A search among crystals that contain hafnium for a chosen transverse speed of sound

The search covered 10 crystals that contain hafnium, and the aim was a transverse speed of sound of 3.9 km/s, within 0.1 km/s. The transverse speed of sound was obtained for each candidate in turn with MACE-MPA-0 in MACE 0.3.16.

Values of the mean nearest-neighbour distance, known for each candidate from earlier work, are given in the table below.

```json
[
  {"candidate": "Ba4Zr2HfTiO12", "structure": "I4/mmm", "mean nearest-neighbour distance (Å)": 2.2330},
  {"candidate": "Hf6CO", "structure": "P312", "mean nearest-neighbour distance (Å)": 2.2437},
  {"candidate": "HfCoBi", "structure": "half-Heusler", "mean nearest-neighbour distance (Å)": 2.6846},
  {"candidate": "ScHf4N5", "structure": "I4/m", "mean nearest-neighbour distance (Å)": 2.2562},
  {"candidate": "Hf2VRh", "structure": "I4_1/amd", "mean nearest-neighbour distance (Å)": 2.8038},
  {"candidate": "HfSi2SnO8", "structure": "P-1", "mean nearest-neighbour distance (Å)": 1.8313},
  {"candidate": "Hf5NbN6", "structure": "C2/m", "mean nearest-neighbour distance (Å)": 2.2348},
  {"candidate": "HfSi4Ge3O16", "structure": "P1", "mean nearest-neighbour distance (Å)": 1.6794},
  {"candidate": "Mg4HfSnO8", "structure": "P2/m", "mean nearest-neighbour distance (Å)": 2.0584},
  {"candidate": "HfSi2SnO8", "structure": "Pm", "mean nearest-neighbour distance (Å)": 1.8724}
]
```

The selection was guided by earlier results for crystals that contain hafnium, in which the transverse speed of sound was mostly lower where the mean nearest-neighbour distance was larger. The search began with Hf2VRh, which gave 2.1 km/s. Too low a value led to Ba4Zr2HfTiO12, whose mean nearest-neighbour distance of 2.2330 Å was smaller. The calculation gave 3.7 km/s. This was too low, so a crystal with a smaller mean nearest-neighbour distance was taken next: HfSi2SnO8 (Pm), whose mean nearest-neighbour distance was 1.8724 Å. It gave 4.3 km/s. By a linear estimate through the last two results, the target lay at a mean nearest-neighbour distance of about 2.1128 Å. Of those not yet calculated, Mg4HfSnO8, at 2.0584 Å, came closest. It gave 3.9 km/s. With this, the crystal in question had been found, and the search concluded.